### Adjusting the biaxial strain in the (001) plane to set the strain normal to the plane of Al5SbAs4 (I-4m2)

To find the biaxial strain in the (001) plane for which the strain normal to the plane of Al5SbAs4 (I-4m2) equals 0.6 % within 0.1 %, we run a series of PBEsol calculations in Quantum ESPRESSO. Runs are only possible at the following settings: -1, -0.5, +0.5 and +1 %.

The search begins at -1 %, with a result of 1.0 %. It is well established that a crystal that is stretched in a plane usually gets thinner across it. With the current value too high, the sensible next choice is +0.5 %, and it yields -0.5 %. From a linear estimate based on the last two runs, the target lies at about -0.60 %. Running at -0.5 %, the nearest available setting, yields 0.5 %. With the result inside the tolerance around the target of 0.6 %, the search is complete.